**Adjusting the strain along [001] under uniaxial stress to reach a set maximum zone-centre phonon frequency without LO shift in RuB2 (Pmmn)**

At which strain along [001] under uniaxial stress does the maximum zone-centre phonon frequency without LO shift of RuB2 (Pmmn) come to 677 cm⁻¹, within 2 cm⁻¹? This was determined from MACE-MPA-0 calculations performed in MACE 0.3.16. Runs are available at -1, 0, +1 and +2 % and at no other settings.

We began at 0 %, which yielded 688 cm⁻¹. As this exceeds the target and the direction of change was not yet known, we performed a further calculation at +1 %, which yielded 699 cm⁻¹. A straight line through the last two points reaches the target at about −1.0 %. The nearest available setting is −1 %, which gave 677 cm⁻¹. With this value inside the tolerance, the search was concluded.